At which pressure does the mean nearest-neighbour distance of Ge3C5 (Cm) come to 1.6145 Å, to within 0.0005 Å? We answer this question with rev-vdW-DF2 calculations in VASP 6.6.1. Calculations are available only at the following settings: 0, 1.5, 3 and 6 GPa.

A first calculation at 6 GPa gives a value of 1.6100 Å.

We know from physics that pressure usually brings the atoms closer together. With the present value too low, the appropriate next setting is 3 GPa, and the calculation there gives 1.6144 Å. This lies within the tolerance of the target, and the search ends here after two runs.